We search 16 sheets that contain selenium for an interlayer binding energy of 0.5840 J/m², with a tolerance of 0.0100 J/m². Candidates are calculated one by one using PBE+D3(BJ) in GPAW 26.7.0.

Earlier calculations give the layer spacing for every candidate. These values are collected in the following table.

```
candidate                              form  layer spacing (Å)
Bi2TeSe2            turned 180°, Se over Bi             9.8703
NiPtSe2             turned 180°, Se over Ni             6.3978
ScBiTeSe2  turned 180°, Te over a deeper Se             9.8107
NbTeSe                 parallel, Se over Te             7.0608
WSeS                  turned 180°, S over W             6.2465
InSbTeSe2     parallel, Te over a deeper Se             9.5070
GaInSeS       turned 180°, Se over a hollow             8.0097
HfSe2         turned 180°, Se over a hollow             6.2862
Sb2Te2Se            turned 180°, Se over Sb             9.9509
WSe2                    parallel, Se over W             6.4034
TaSe2               turned 180°, Se over Ta             6.3662
SiSeS               turned 180°, Se over Si             5.9405
Bi2Se2S                parallel, Se over Se            10.3764
In2SeS               turned 180°, S over In             8.2612
ZrTeSe              turned 180°, Se over Te             6.9817
PtTeSe              turned 180°, Te over Te             5.3218
```

Within sheets that contain selenium, earlier results show that the interlayer binding energy is mostly lower when the layer spacing is larger. Candidates are chosen with this in mind.

1. First we calculate GaInSeS: the interlayer binding energy is 0.2902 J/m².
2. Since the value is below the target, the next choice is PtTeSe, whose layer spacing is smaller at 5.3218 Å. The result is 0.5865 J/m².

The result matches the target of 0.5840 J/m², so this is the crystal sought. The search ends after two runs.